At what share of Ge replaced by C is the volume per atom of Si5Ge6Sn (Cm) equal to 23.4 Å³, within 0.6 Å³? We settle this with PBE calculations in CP2K. Keep in mind that the runs are limited to 0, 16.7, 50, 83.3 and 100 %.

The first run, at 50 %, gives 16.5 Å³.
This lies below the target. To see which way the value moves, we run at 0 % as well and get 23.3 Å³.
That meets the target, so we stop after two runs.